This search looks for the biaxial strain in the (100) plane at which the density of GeO2 (rutile) equals 6.15 g/cm³, with a tolerance of 0.01 g/cm³. The calculations are done with PET-OMAD-S in UPET. No setting other than -0.75, 0, +0.75 and +1.5 % is available for a run.

Run one is made at +0.75 % and gives 6.11 g/cm³.
So far the result is too low. It is known that stretching a crystal usually lowers its density. The search therefore moves to 0 %, which gives 6.15 g/cm³.
This meets the tolerance. The search is complete.